The band gap of B2SbAs (P-4m2) should come to 1.33 eV (tolerance 0.01 eV). The share of As replaced by P is varied, and each setting is calculated with HSE06@PBE in GPAW 26.7.0. Before these calculations, all structures had been relaxed using PBEsol. The available settings are 0, 25, 50, 75 and 100 %, and no others can be run.

Beginning with 0 %, the value comes out at 1.39 eV.

Too high on the first run, which already used an extreme setting. The remaining choices all lie on one side. Trying 50 %: 1.33 eV.

Target reached, and the search ends after two runs.